I searched for the strain along [100] under uniaxial stress at which the density of LiBeAs (P4/nmm) comes to 3.636 g/cm³, with a tolerance of 0.006 g/cm³, running LDA in VASP. My runs are limited to -2, -1, 0, +1 and +2 %, with nothing in between.

At 0 % the first calculation gives 3.668 g/cm³. The result so far is too high, and stretching a crystal usually lowers its density. That points to +2 %, and the run there gave 3.613 g/cm³.

A straight line through the last two runs reaches the target at about +1.2 %. The nearest setting I can use is +1 %, which gives 3.640 g/cm³. This is close enough to 3.636 g/cm³, so no further runs were needed.

The table below lists all of these runs in the order I ran them.

\begin{tabular}{lr}
\hline
strain (\%) & density (g/cm³) \\
\hline
0 & 3.668 \\
2 & 3.613 \\
1 & 3.640 \\
\hline
\end{tabular}